Finding a match in formation energy among crystals that contain lithium

The question is which of 8 crystals that contain lithium has a formation energy of -1.063 eV/atom, within 0.070 eV/atom. I calculated the formation energy with PBEsol in the unnamed plane-wave code, one candidate at a time. The table below lists the mean nearest-neighbour distance of each candidate, as known from earlier calculations.

```
candidate,structure,mean nearest-neighbour distance (Å)
LiInS2,Pna2_1,2.4291
LiAlS2,P6_3/mmc,2.2890
LiAl10CuO16,P2/m,1.8365
NaLi4F5,I4/mmm,1.9688
Li3W4O12,Im-3m,2.0413
LiRePb2O6,Fm-3m,2.0778
LiBiO3,R-3,2.0957
Li2BiAsO6,R3,1.9216
```

Earlier results for crystals that contain lithium show that a larger mean nearest-neighbour distance mostly goes with a higher formation energy, so that's a useful guide for picking the next candidate.

First up: LiInS2, with a formation energy of -0.957 eV/atom. Since the result is above the target, I picked a crystal with a smaller mean nearest-neighbour distance, LiAlS2 with 2.2890 Å, and got -1.097 eV/atom. This one meets the target of -1.063 eV/atom, so the search ends here after two runs.